## Which biaxial strain in the (0001) plane gives AlGa4InP6 (R3) the wanted strain normal to the plane

Goal: a strain normal to the plane of 0.506 % for AlGa4InP6 (R3), within 0.100 %, by choice of biaxial strain in the (0001) plane. The runs are done with MACE-MPA-0 in MACE 0.3.16. Only the settings -2, -1, +1 and +2 % are available for runs.

The first run, at −2 %, gives 1.110 %. So far the result is too high. We know that a crystal that is stretched in a plane usually gets thinner across it. This points to +1 % as the next setting, which gives −0.524 %.

The last two runs define a line that meets the target near −0.9 %. Running at −1 %, the nearest setting, gives 0.542 %. The value is close enough to the target, so the search ends after three runs.

The table below lists all runs described above, in the order in which they were made.

| strain (%) | normal strain (%) |
|---|---|
| −2 | 1.110 |
| 1 | −0.524 |
| −1 | 0.542 |